At what biaxial strain in the (0001) plane does MoTeSe (P6_3mc) reach a mean nearest-neighbour distance of 2.6154 Å, to within 0.0005 Å? Calculations with rev-vdW-DF2 in Quantum ESPRESSO 7.5 can settle this. For this one, runs can be done at 0, +0.5, +1 and +1.5 % and nowhere in between.

At 0 % the result is 2.6119 Å.

At this point the result is too low. The physics helps here: stretching a crystal usually moves its atoms apart. So +1 % is the sensible next step, and it returns 2.6190 Å.

From the last two results, a straight line hits the target at roughly +0.49 %. The nearest setting, +0.5 %, gives 2.6153 Å.

The result is within the tolerance around the target, which ends the search after three runs.